The biaxial strain in the (0001) plane is sought at which TiSiC2 (P6_3mc) has a mean nearest-neighbour distance of 1.9037 Å (tolerance 0.0007 Å). Runs are done with PET-MAD-S 1.6 in UPET. Calculations are restricted to the settings -3, -2, -1 and 0 %.

Run 1 at 0 %: 1.9167 Å. The result so far is too high, and stretching a crystal usually moves its atoms apart. On that basis the search continues with −1 %, which returns 1.9118 Å. The last two runs, joined by a straight line, point to roughly −2.7 %. Run at −3 %: 1.9032 Å. The search ends here, since the result is close enough to the target. Total: three runs.